This search asks at which biaxial strain in the (001) plane NiPtGe2 (Pmn2_1) reaches an in-plane stress of −1.21 GPa, within 0.20 GPa. VASP 6.6.1 with r2SCAN supplies the values. Only the settings -1, -0.5, +0.5 and +1 % are available for a run, and the search stays within them.

A first run at +1 % returns 2.13 GPa. At this point the value is too high. The next run uses +0.5 %, because more stretching needs more tensile stress, and it gives 1.09 GPa. A linear estimate from the last two runs puts the target near −0.61 %. We run the nearest available setting, −0.5 %, and obtain −1.11 GPa. This meets the target of −1.21 GPa within the tolerance, after three runs in total.

We now gather the runs described so far into one table, keeping the order in which they are carried out.

```
strain (%)  in-plane stress (GPa)
1                            2.13
0.5                          1.09
−0.5                        −1.11
```